Search for the biaxial strain in the (0001) plane that yields a target mean nearest-neighbour distance in Zr3HfNb2N6 (P3m1)

This search addresses the biaxial strain in the (0001) plane at which Zr3HfNb2N6 (P3m1) attains a mean nearest-neighbour distance of 2.2587 Å (tolerance 0.0007 Å), using UPET 0.3.1 at the PET-OMat-S level. The search was confined to the discrete settings -1, -0.5, 0, +0.5 and +1 %.

The search is started at 0 %, where 2.2566 Å is obtained.

Because stretching a crystal usually moves its atoms apart and the current value was too low, +0.5 % was chosen for the next run, giving 2.2599 Å. No setting meets the tolerance. The neighbouring settings 0 % and +0.5 % give results either side of the target of 2.2587 Å, but neither lies close enough. The nearer is +0.5 %, with 2.2599 Å, and a straight line between the two results reaches 2.2587 Å at about +0.32 %.